**Matching a required shear modulus within a set of crystals of space group Cm**

This search targets a shear modulus of 67 GPa (within 1 GPa) among 12 crystals of space group Cm. I calculate candidates one by one with GFN1-xTB in tblite 0.8.0. The mean nearest-neighbour distance of each candidate is known from earlier calculations and is listed in the table below.

| candidate | mean nearest-neighbour distance (Å) |
|---|---|
| SiGe8Sn | 2.49 |
| Al2Ga4SbAs2P3 | 2.44 |
| Al2GaAsP2 | 2.40 |
| SiGe2Sn3 | 2.53 |
| Si2Ge3Sn3 | 2.49 |
| Ge3Sn2 | 2.51 |
| Si4Ge5Sn | 2.46 |
| In2AsP | 2.59 |
| Al7As3P4 | 2.39 |
| Be6TeSe5 | 2.24 |
| Al6GaAs6N | 2.29 |
| WMoSe3S | 2.48 |

For crystals of space group Cm, earlier results indicate that the shear modulus is mostly lower where the mean nearest-neighbour distance is larger. This guides my choice. I begin with Al2GaAsP2 and find a shear modulus of 35 GPa. With the result below the target, I move to Be6TeSe5, whose mean nearest-neighbour distance of 2.24 Å is smaller. The calculation gives 66 GPa. This crystal is the one sought, as its value is close enough to 67 GPa to meet the tolerance.